We searched among 11 crystals of two elements for one with an electronic permittivity of 4.2, within 0.1, calculating the electronic permittivity with r2SCAN+D3(BJ) in the unnamed plane-wave code for one candidate at a time.

Earlier calculations provide the band gap for each candidate, and these values are collected in the following table.

```
candidate  structure  band gap (eV)
La2O3          P-3m1            4.2
La2Se3         P-3m1            2.2
Ta2O5           Pmmn            2.9
ZnS           P6_3mc            2.8
MgO        rock salt            5.8
La2S3          P-3m1            2.6
GeO2          rutile            2.6
SnO2        P4_2/nmc            1.8
AlN         wurtzite            5.0
ZrO2        P4_2/nmc            4.6
TiO2        I4_1/amd            2.5
```

Since earlier results for crystals of two elements show that a lower electronic permittivity is mostly found where the band gap is larger, the search was directed accordingly.

The first candidate, La2Se3, gives an electronic permittivity of 7.1. This is above the target, so we turned to a crystal with a larger band gap, namely AlN (5.0 eV), which gives 4.2. Its value matches the target of 4.2 within the tolerance, so this is the crystal that was sought.